Of 8 crystals of space group Pnma, I want the one whose minimum direct gap is 1.383 eV, within 0.080 eV. Calculations with PBEsol+D3 in GPAW 26.7.0 are done for one candidate at a time. Before these calculations, all structures were relaxed with HSE06+D3. Here is the mean atomic mass of each candidate, known beforehand.

| candidate | mean atomic mass (u) |
|---|---|
| HgS | 116.3 |
| HgO | 108.3 |
| Se2C | 56.7 |
| CS2 | 25.4 |
| TeH4CN2 | 21.5 |
| HgSe | 139.8 |
| CO2 | 14.7 |
| Te2C | 89.1 |

Earlier results for crystals of space group Pnma show that those with a higher mean atomic mass mostly have a smaller minimum direct gap. This guides the choice of the next candidate. First candidate: CS2, with a minimum direct gap of 3.448 eV. That is too high, so the next candidate should have a higher mean atomic mass: Te2C, with 89.1 u. It gives 1.405 eV. So this is the crystal that fits the target of 1.383 eV. The search ends after two runs.